**Searching crystals that contain germanium for a target effective electron mass**

Using r2SCAN in the unnamed plane-wave code, we calculated the effective electron mass for one candidate at a time in order to find which of 14 crystals that contain germanium reaches 0.450 mₑ within 0.010 mₑ. The minimum direct gap of each candidate, as obtained in earlier calculations, appears in the table below.

| candidate | minimum direct gap (eV) |
|---|---|
| ZrHfGe2O8 (C222) | 3.68 |
| HfGeS4 (I4_1/a) | 0.86 |
| Mg2SiGeN4 (I-4) | 4.16 |
| SiGeO4 (F-43m) | 5.13 |
| Ca4GeN4 (P2_1/c) | 1.84 |
| Ga2SiGeO7 (Cm) | 3.57 |
| GeS2 (P6_222) | 1.28 |
| Ge3As4 (P31c) | 0.31 |
| Si5GeN8 (Pm) | 4.84 |
| ZnBeGe2N4 (I-4) | 2.91 |
| HfSi2GeO8 (I-4m2) | 2.24 |
| HfGe2SnO8 (I-4) | 3.17 |
| Hf4SiGeSn2O16 (P-4m2) | 4.01 |
| HfGeO4 (P6_3mc) | 5.19 |

The selection relied on a trend seen in earlier results for crystals that contain germanium, in which a larger minimum direct gap usually accompanies a larger effective electron mass. The initial candidate was SiGeO4, whose effective electron mass came out at 0.505 mₑ. With the result above the target, the search moved to Mg2SiGeN4, whose minimum direct gap is smaller at 4.16 eV, and obtained 0.383 mₑ. Fitting a straight line to the last two results suggests a minimum direct gap of roughly 4.69 eV. Si5GeN8, at 4.84 eV, is the closest of the candidates left and gave 0.445 mₑ. As the value lies within the tolerance, this is the crystal sought, found after three runs.